I looked for the shear strain between [110] and [001] at which AlBP2 (P-4m2) has a band gap of 1.176 eV, within 0.008 eV. The runs used HSE06@PBE in GPAW. The structures were relaxed with PBEsol before these calculations. Keep in mind that the settings are limited to 0, +1.5, +3 and +4.5 %.

The starting point was 0 %, which gave 1.336 eV. My first run was at an end of the range. The value came out too high. That leaves settings on one side only, so I moved to +3 %. It gives 1.263 eV. The step helped but fell short. So I went further, to +4.5 %. That gave 1.175 eV. This lies within the tolerance of the target. The search took three runs. Between the runs, an interpolation puts exactly 1.176 eV near +4.48 %.